The question here is which of 13 films with (100) faces has an electron affinity of 2.032 eV, to within 0.100 eV. We calculate the electron affinity for one candidate at a time with PBE in the unnamed plane-wave code.

We already have the band gaps of all the candidates from earlier work:

| candidate | crystal structure | film | band gap (eV) |
|---|---|---|---|
| GaIn4Sb5(100) | I-4m2 | 9.3 Å | 0.509 |
| Sr2ZrHfO6(100) | I4/m | 11.6 Å | 3.853 |
| AlGaTeO6(100) | P-42_1m | 4.6 Å | 1.845 |
| TiS2(100) | Pca2_1 | 12.2 Å | 0.705 |
| AuPS4(100) | I-4 | 13.1 Å | 0.566 |
| InHO2(100) | Pmn2_1 | 6.7 Å | 1.600 |
| Ca4P2O(100) | I4/mmm | 9.0 Å | 0.870 |
| VMnO4(100) | Pmn2_1 | 8.6 Å | 0.218 |
| Sr2ZrSnO6(100) | P4/mbm | 5.8 Å | 2.686 |
| SrTiO3(100) | I4/mcm | 8.3 Å | 2.409 |
| Sc3GaN4(100) | I4/mmm | 4.5 Å | 1.326 |
| SrClF(100) | P4/nmm | 8.3 Å | 5.106 |
| CoCu2O3(100) | Pmmn | 3.8 Å | 0.199 |

Among films with (100) faces, a larger band gap has mostly gone with a smaller electron affinity in earlier results. We use this to choose the next candidate.

For AuPS4(100), the first candidate, the calculated electron affinity is 5.230 eV. Too high, then, so we look for a larger band gap and pick Sr2ZrHfO6(100) (3.853 eV). The result is 2.073 eV. This is the crystal we were looking for, so the search ends here.